# Progress report: searching crystals that contain bismuth for a given formation energy

Among 12 crystals that contain bismuth, I am looking for one with a formation energy of -0.33 eV/atom, within 0.08 eV/atom. I calculate the formation energy one candidate at a time with PBE in VASP.

For each candidate, the volume per atom from earlier calculations is listed below.

```
candidate     structure  volume per atom (Å³)
YAlBi2O6         P4/mmm                 13.64
LiBiSe3            R-3c                 25.85
Cr3Co3Bi2         P-6m2                 15.32
CdBi2S4           I-42d                 27.07
Sr2MgBiO6         Fm-3m                 14.11
CrBiO3              R32                 13.20
TiZnBi2O6          Amm2                 15.66
ScBiO3             P4mm                 14.94
Ca2TaBiO6          I4/m                 14.46
YPdBi      half-Heusler                 25.40
SmCuBiO4           I4mm                 13.99
Sr3NiBi3           Cmce                 34.97
```

For crystals that contain bismuth, the formation energy is mostly higher where the volume per atom is larger, according to earlier results. This guided my choice.

Starting with CrBiO3, I get -1.42 eV/atom for the formation energy.

The value is too low. So the next pick is YPdBi, whose volume per atom is larger, at 25.40 Å³. It gives -0.95 eV/atom.

The value is below the target. I therefore chose CdBi2S4, with its larger volume per atom of 27.07 Å³, and got -0.38 eV/atom.

This crystal meets the target of -0.33 eV/atom, and I stopped the search here.